**A chosen Debye temperature sought among crystals of three elements**

For 16 crystals of three elements, the aim was to find one with a Debye temperature of 380.34 K, within 20.00 K. The Debye temperature was obtained one candidate at a time, with SevenNet-0 in SevenNet.

The following table lists the mean atomic mass of each candidate, as already known:

| candidate | mean atomic mass (u) |
|---|---|
| AlIn4N5 (I4/mmm) | 55.6 |
| Hf2Co12P7 (P-6) | 61.0 |
| Ta3WMo2 (Amm2) | 153.1 |
| Y3InN4 (R-3m) | 54.7 |
| Cd3Se2S (I-4m2) | 87.9 |
| MgZn4O5 (I-4m2) | 36.6 |
| Ga5AsP4 (I-4m2) | 54.7 |
| HfSnS4 (R-3m) | 70.9 |
| MgPd2Pt5 (I4/mmm) | 151.6 |
| Ti3CrN4 (C2/m) | 31.5 |
| SnSiO4 (Pmmm) | 35.1 |
| ZrHf3N4 (Pm-3m) | 85.3 |
| Ca3SnSe (Pm-3m) | 63.6 |
| Ni2PdPt (Pmmm) | 104.7 |
| Al2CuPt (P3m1) | 78.1 |
| BeFeNi2 (P4/mmm) | 45.6 |

Earlier results for crystals of three elements show that those with a higher mean atomic mass mostly have a lower Debye temperature, and this was used to guide the choice of candidates.

The first calculation was done for AlIn4N5 and gave a Debye temperature of 465.54 K. The result exceeded the target, and Al2CuPt, whose mean atomic mass was 78.1 u, was chosen for its higher mean atomic mass. It gave 216.15 K. By a linear estimate through the last two results, the target lies at a mean atomic mass of about 63.3 u. Among the remaining candidates, Ca3SnSe is closest, at 63.6 u, and gave 277.32 K. Too low a result was obtained, and the next candidate, Hf2Co12P7, was picked for its lower mean atomic mass of 61.0 u. Its result is 383.70 K. The target of 380.34 K is met within the tolerance, so this crystal is the one that was sought.